**Finding the biaxial strain in the (100) plane that gives VPtTe4 (P2/m) a target density of states near the Fermi level**

The aim is to find the biaxial strain in the (100) plane at which VPtTe4 (P2/m) has a density of states near the Fermi level of 0.53 states/eV per atom (tolerance 0.01 states/eV per atom). Calculations were run with PBE+D3(BJ) in VASP 6.6.1. The available settings are limited to -3, -1.5, 0, +1.5 and +3 %.

The first run, at 0 %, gives 0.58 states/eV per atom. As the result exceeds the target and one run cannot indicate the way to go, a further calculation is done at -1.5 %, with a result of 0.53 states/eV per atom. This is within the tolerance of the target, so the search ends here.